We look for a crystal among 9 crystals of space group Cm that contain sulfur with a mean nearest-neighbour distance of 2.70 Å, to within 0.01 Å. Each candidate is calculated separately, using rev-vdW-DF2 in VASP.

We already have the mean atomic mass for all candidates, as listed here.

| candidate | mean atomic mass (u) |
|---|---|
| GeTe3S | 97 |
| TiSnSe2S2 | 65 |
| Ga3AsSeS2 | 61 |
| TiSn2Se3S3 | 69 |
| Re4Se5S3 | 103 |
| Sn8Te5S3 | 105 |
| Bi4Te3SeS2 | 136 |
| Bi5SbTe4S5 | 122 |
| Ge8Te3SeS4 | 73 |

To choose the next candidate, the workflow relies on earlier results for crystals of space group Cm that contain sulfur: in these, a higher mean atomic mass mostly comes with a larger mean nearest-neighbour distance.

For the first candidate, Bi4Te3SeS2, the calculation gives 2.98 Å. That is too high, so the next candidate has a lower mean atomic mass: GeTe3S, with 97 u. It gives 2.72 Å. Too high, so we choose a lower mean atomic mass. The next candidate is Ge8Te3SeS4 (73 u), which gives 2.52 Å. For a target of 2.70 Å, the results so far and the search rule place the required mean atomic mass between 73 u and 97 u. None of the candidates not yet tried has a mean atomic mass in that window, so the search ends without a match after three runs. The best result was 2.72 Å, found for GeTe3S.